The task is to find which of 8 crystals that contain fluorine has a minimum direct gap of 5.14 eV, within 0.10 eV. For this, the minimum direct gap of one candidate after another is calculated with PBE+D3(BJ), using GPAW. The structures were not relaxed in these calculations. They had already been relaxed with PBE.

Each candidate has a known mean atomic mass, and these values are listed in the following table.

```
candidate         mean atomic mass (u)
SrBrF (P4/nmm)                    62.2
Ca3CdF8 (Cmmm)                    32.1
RbF (rock salt)                   52.2
NaAuF4 (I4/mcm)                   49.3
CsBiF6 (R-3)                      57.0
Rb2BrF (P4/mbm)                   67.5
BaCdSbF (P4/nmm)                  97.6
CaClF (P6_3/mmc)                  31.5
```

Among crystals that contain fluorine, a higher mean atomic mass has mostly been found together with a smaller minimum direct gap in earlier results. The search is guided by this rule.

First, CaClF is calculated, and a value of 5.54 eV is found. The result lies above the target. For this reason Ca3CdF8 is taken next, as its mean atomic mass is higher (32.1 u). A value of 5.11 eV is obtained. This crystal is therefore the one that was looked for, and the search is complete.